Calculations with HSE06@PBE in GPAW 26.7.0 were used to establish the biaxial strain in the (11-20) plane at which La2SO2 (P-3m1) attained a minimum direct gap of 4.583 eV, with a tolerance of 0.020 eV. Prior to these calculations, the structures were relaxed with PBEsol. The grid of settings comprised -1.2, 0, +1.2 and +2.4 % only.

The initial setting was +1.2 %, giving 4.721 eV. As the first result lay above the target and its dependence on the setting was not yet known, the next run was made at 0 %. This gave 4.844 eV. A linear estimate from the last two runs placed the target near +2.5 %, so the next run was made at +2.4 %, the closest available setting. It gave 4.587 eV. This lay close enough to the target of 4.583 eV, and the search stopped after three runs.

All runs described above are listed in the table below in the order in which they were performed.

\begin{tabular}{lr}
\hline
strain (\%) & minimum direct gap (eV) \\
\hline
1.2 & 4.721 \\
0 & 4.844 \\
2.4 & 4.587 \\
\hline
\end{tabular}